## Search for a specified onset of strong absorption among crystals that contain oxygen

This memo describes a search among 11 crystals that contain oxygen for one with an onset of strong absorption of 2.175 eV, within 0.080 eV. Candidates are calculated one by one with r2SCAN+rVV10 in VASP.

Earlier calculations provide the minimum direct gap for each candidate. These values are given in the following table.

| candidate | minimum direct gap (eV) |
|---|---|
| Ge3SnO6 (R3) | 3.57 |
| SiPb5O8 (P-1) | 2.66 |
| Mg2ZnGe3O6 (Pm) | 1.96 |
| PdGeO3 (C2/m) | 1.11 |
| In2Ge2O5 (P-3m1) | 0.60 |
| Lu2Ge2O5 (P-3m1) | 0.98 |
| CO2 (Cmce) | 7.77 |
| GePb5O8 (P-1) | 2.73 |
| PbO (Pbcm) | 2.66 |
| SnPb5O8 (P-1) | 2.99 |
| Mg2ZnSn3O6 (Pm) | 1.62 |

Among crystals that contain oxygen, a larger minimum direct gap has in earlier results mostly gone with a higher onset of strong absorption. The choice of candidates is guided accordingly.

The search begins with SnPb5O8. Its onset of strong absorption is calculated as 3.043 eV. Since the result exceeds the target, the next candidate should have a smaller minimum direct gap. This is Mg2ZnGe3O6 (1.96 eV), which gives 2.192 eV. This crystal meets the target of 2.175 eV within the tolerance and is the one sought.